## Identifying which of the crystals that contain potassium meets a set minimum direct gap

Calculations with PBEsol in VASP were run on one candidate at a time to find which of 10 crystals that contain potassium had a minimum direct gap of 0.672 eV, within 0.100 eV. For each candidate, mean nearest-neighbour distance was available from earlier calculations and is shown here.

| candidate | mean nearest-neighbour distance (Å) |
|---|---|
| KCu3O2 (R-3m) | 1.95 |
| K2VAgTe4 (Fddd) | 2.80 |
| KBS2 (R3m) | 2.11 |
| KLiAgI3 (Pmm2) | 2.91 |
| CsK3Se6 (Cm) | 2.79 |
| KTi2AlO6 (Amm2) | 1.86 |
| K2NaAlF6 (Fm-3m) | 2.07 |
| K2CO3 (P6_3/mmc) | 1.79 |
| K3Na3Cu6As4 (Cm) | 2.68 |
| KNiPS4 (P4_2/mnm) | 2.25 |

The choice was guided by earlier results for crystals that contain potassium: in most of them, a larger mean nearest-neighbour distance came with a smaller minimum direct gap. Starting with CsK3Se6, the result was 0.939 eV. The result was above the target, so the next candidate had a larger mean nearest-neighbour distance. This was K2VAgTe4 (2.80 Å), which gave 0.634 eV. This crystal was within the tolerance of the target, and the search ended after two runs.